At which biaxial strain in the (0001) plane does Sn3SeS5 (P3m1) reach a band gap of 1.65 eV, within 0.02 eV? This is determined by calculations with GLLB-SC in GPAW. Crystal structures were relaxed with PBE+D3(BJ) before these calculations. The data set contains runs at -0.75, 0, +0.75 and +1.5 % and at no other settings.

Run 1: 0 %, result 1.55 eV.

Since the result falls short of the target and one run cannot show the trend, +0.75 % is tried next. Result: 1.66 eV. This value meets the target within the tolerance, and the search is finished after two runs.